Out of 12 sheets that contain zirconium, which has an ionisation energy of 6.012 eV, within 0.050 eV? I computed candidates one after another with LDA in Quantum ESPRESSO. Relaxation was done separately, with PBE+D3(BJ). Each candidate's band gap, from earlier calculations:

```
candidate                    form  band gap (eV)
ZrHfS4                   4 layers          0.849
ZrBrN                    3 layers          1.442
ZrHf2Se6                 2 layers          0.291
ZrSeS       turned 180°, S over S          0.461
ZrSe2                single layer          0.312
ZrHfSe4              single layer          0.324
ZrHf2S6              single layer          1.049
ZrS2                     5 layers          0.707
ZrHfN2Cl2            single layer          2.060
ZrHf3Se4S4               2 layers          0.443
ZrNCl                    2 layers          1.791
Zr3HfSe8             single layer          0.317
```

Among sheets that contain zirconium, those with a larger band gap have mostly had a higher ionisation energy in earlier results. That guides which candidate to try.

ZrBrN goes first and gives an ionisation energy of 6.367 eV.

Above the target. A smaller band gap is tried with ZrHf2S6 (1.049 eV), which gives 6.540 eV.

ZrHf2S6 breaks the rule of thumb and moves away from the target. The band gap isn't everything. Since the value is too high, the next candidate is Zr3HfSe8, whose band gap is smaller (0.317 eV). Result: 5.745 eV.

Linear estimate: the target sits at a band gap near 0.563 eV. Of the remaining candidates, ZrSeS (0.461 eV) is closest, giving 5.983 eV.

So this one matches 6.012 eV, and the search ends here.